Here's the question: at which strain along [0001] under uniaxial stress does the minimum direct gap of LuSc2AlO6 (P-6m2) reach 3.564 eV, to within 0.007 eV? We answer it with PBEsol calculations in VASP 6.6.1. Here the choice is fixed in advance: a run is possible at -3, -1.5, 0, +1.5 and +3 % and at no other setting.

The first run, at 0 %, gives 3.535 eV. Since the value is below the target and one run doesn't show the direction, we add a second run at +1.5 %, which gives 3.484 eV.

If the change were linear, the target would be at about -0.9 %. Nearest to that is -1.5 %, and the run there gives 3.569 eV. That is within the tolerance, so we stop.